## Matching a wanted band gap among crystals with the wurtzite structure

Which of 10 crystals with the wurtzite structure has a band gap of 5.73 eV, within 0.10 eV? To answer this, the candidates are calculated one at a time with MS2 in GPAW 26.7.0. The structures used here come from an earlier relaxation with PBEsol.

The mean atomic mass is already known for all candidates. It is given in the table below.

<table>
<tr><th>candidate</th><th>mean atomic mass (u)</th></tr>
<tr><td>GaN</td><td>41.9</td></tr>
<tr><td>GaP</td><td>50.3</td></tr>
<tr><td>InN</td><td>64.4</td></tr>
<tr><td>AlAs</td><td>51.0</td></tr>
<tr><td>AlN</td><td>20.5</td></tr>
<tr><td>MgO</td><td>20.2</td></tr>
<tr><td>AlSb</td><td>74.4</td></tr>
<tr><td>SiC</td><td>20.0</td></tr>
<tr><td>BN</td><td>12.4</td></tr>
<tr><td>CdSe</td><td>95.7</td></tr>
</table>

Earlier results for crystals with the wurtzite structure show that those with a higher mean atomic mass mostly have a smaller band gap. This guides the choice.

The first calculation is for GaP. Its band gap is 1.85 eV.

The value is too low. So the search moves to a lower mean atomic mass. The next candidate is BN (12.4 u), which gives 5.70 eV.

This crystal is the one sought. The search took two runs.